# Which of the crystals of space group R-3m has the transverse speed of sound we are after?

We have 16 crystals of space group R-3m and want the one with a transverse speed of sound of 2.434 km/s, allowing 0.100 km/s. The transverse speed of sound is calculated with PBEsol in the unnamed plane-wave code for one candidate at a time.

Before starting, here is the mean atomic mass of every candidate:

\begin{tabular}{lr}
\hline
candidate & mean atomic mass (u) \\
\hline
SiSn4 & 100.58 \\
GePb4Te5 & 153.94 \\
AlPd & 66.70 \\
YScIn2N4 & 52.44 \\
Ti2CO & 30.94 \\
CsCd4P3 & 84.43 \\
AlGaAu & 97.89 \\
Ta3Mo2 & 146.95 \\
KBiO2 & 70.02 \\
ZrMoSi2 & 60.84 \\
Ca3LiMgB3N6 & 19.14 \\
Re2W3 & 184.79 \\
LiCoO2 & 24.47 \\
SrNiF6 & 32.54 \\
K4PdPt & 76.32 \\
Sr3V2O8 & 37.90 \\
\hline
\end{tabular}

Among crystals of space group R-3m, earlier results show the transverse speed of sound mostly falling as the mean atomic mass rises: a higher mean atomic mass usually means a lower transverse speed of sound. This guides the search.

We start with LiCoO2. Its transverse speed of sound is 4.188 km/s. Since we are above the target, we move to a higher mean atomic mass and try SiSn4, with a mean atomic mass of 100.58 u. This gives 2.140 km/s. From a linear estimate based on the last two runs, the target should lie at a mean atomic mass near 89.65 u. The closest candidate left is CsCd4P3, with 84.43 u. Its result is 2.043 km/s. The result for CsCd4P3 moved away from the target, against the rule of thumb. So the mean atomic mass is not all that counts. We continue the search. We need a higher result, which points to a lower mean atomic mass. AlPd, with 66.70 u, gives 2.758 km/s. Fitting a straight line through the last two results, the target lies near a mean atomic mass of 74.73 u. So we try K4PdPt, with a mean atomic mass of 76.32 u, and obtain 1.403 km/s. Since we are below the target, we move to a lower mean atomic mass and try KBiO2, with a mean atomic mass of 70.02 u. This gives 2.425 km/s. That meets the target of 2.434 km/s within the tolerance, so this is the crystal we wanted.